# Screening sheets that contain germanium by electron affinity

The electron affinity of 12 sheets that contain germanium is not yet known. One with 4.6 eV, within 0.1 eV, is wanted. They are calculated one at a time with r2SCAN+rVV10 in VASP. The structures were not relaxed with the method used here. They were relaxed with rev-vdW-DF2 first. The candidates and their band gaps from earlier calculations are listed in the table.

\begin{tabular}{lrr}
\hline
candidate & form & band gap (eV) \\
\hline
Sc2Ge2Se5 & 2 layers & 1.043 \\
GeSnSeS & single layer & 0.841 \\
Ge2SeS & single layer & 1.478 \\
GeS & 2 layers & 1.686 \\
GePbO2 & 2 layers & 2.279 \\
GeSe & 2 layers & 1.155 \\
GeSnPCl & 2 layers & 1.160 \\
Ge4SeS3 & single layer & 1.351 \\
Ge3SnSe4 & 2 layers & 1.120 \\
GeSnBi4Te8 & single layer & 0.892 \\
Ge2BrN & 2 layers & 1.018 \\
Sc2Ge2S5 & 2 layers & 1.122 \\
\hline
\end{tabular}

In sheets that contain germanium, band gap and electron affinity mostly move in opposite directions, according to earlier results. So a larger band gap points to a smaller electron affinity. This guides the choice.

1. Sc2Ge2Se5 goes first and gives 4.9 eV.
2. That is too high. The next candidate has a larger band gap. It is GeSnPCl, at 1.160 eV, and it gives 4.6 eV.

This crystal meets the target of 4.6 eV. The search stops here.